On the share of Lu replaced by Hf needed for a given lattice parameter c in LuB2 (P6/mmm)

Calculations with PBEsol in GPAW 26.7.0 are used to find at which share of Lu replaced by Hf the lattice parameter c of LuB2 (P6/mmm) comes to 3.5380 Å, within 0.0100 Å. Runs could be performed at 0, 33.3, 66.7 and 100 % and at no other settings.

The first run, at 66.7 %, gives 3.5093 Å.

A second run at 0 % is needed, because the value is too low and one run does not reveal which way to move. It gives 3.6519 Å.

The runs at 0 % and 66.7 % lie on either side of the target. At 33.3 %, between them, the value is 3.5738 Å.

Between 33.3 % and 66.7 %, which are neighbours among the available settings, the target of 3.5380 Å is crossed, yet both results miss the tolerance. Of these, 66.7 % comes closest at 3.5093 Å. Linear interpolation places the target near 52 %.